Which of 11 niobium-doped crystals that contain oxygen has a change in volume per atom of 1.67 %, within 0.20 %? The search answers this by calculating one candidate at a time with LDA in VASP.

The following table gives the distance to the site's neighbours of each candidate. The values come from earlier calculations.

| candidate | crystal structure | defect | mean distance to neighbours (Å) |
|---|---|---|---|
| ZrGeO4 | I-4m2 | Nb-doped, cell of 30 atoms | 2.0015 |
| LaYTa2O8 | P2 | Nb-doped, cell of 24 atoms | 2.0132 |
| SiO2 | P4_2/mnm | Nb-doped, cell of 24 atoms | 1.9656 |
| BaTiO3 | cubic perovskite | Nb-doped, cell of 40 atoms | 1.9805 |
| Fe2SiO4 | spinel | Nb-doped, cell of 28 atoms | 1.8688 |
| VO2 | P4_2/mnm | Nb-doped, cell of 24 atoms | 1.9712 |
| WMoO6 | P4mm | Nb-doped, cell of 32 atoms | 1.9643 |
| HfTiMn2O6 | R3 | Nb-doped, cell of 40 atoms | 2.0292 |
| TiSiO4 | Cmmm | Nb-doped, cell of 24 atoms | 1.9652 |
| Ta2O5 | Cmmm | Nb-doped, cell of 28 atoms | 1.9813 |
| HfTiO4 | P-42_1m | Nb-doped, cell of 24 atoms | 1.9884 |

The choice of candidates is guided by earlier results. For niobium-doped crystals that contain oxygen, those with a larger distance to the site's neighbours mostly have a smaller change in volume per atom.

Candidate 1 is Nb-doped VO2, with a change in volume per atom of 2.73 %. This result is too high. A crystal with a larger distance to the site's neighbours is therefore next. This is Nb-doped HfTiO4, with a distance to the site's neighbours of 1.9884 Å. It gives 1.81 %. The result matches the target of 1.67 % within the tolerance. The search ends with this crystal.